Finding the right biaxial strain in the (001) plane for a chosen volume per atom in Nb2ZnCdS7 (C2)

The question is simple: for which biaxial strain in the (001) plane does the volume per atom of Nb2ZnCdS7 (C2) come to 23.19 Å³, within a margin of 0.03 Å³? Calculations with PET-OMat-S+D3(BJ) in UPET supply the answer. The choice is limited, as the calculations can be carried out only at -1.5, -0.75, 0, +0.75 and +1.5 %.

The opening run is made at +0.75 % and returns 23.65 Å³. So far the value is too high. Since stretching a crystal usually gives it more volume, the next setting to try is 0 %, which gives 23.51 Å³.

On a straight line through the last two points, the target falls at about -1.71 %. The closest setting we can use is -1.5 %, and it yields 23.19 Å³. That lies within the tolerance, and no further runs are needed.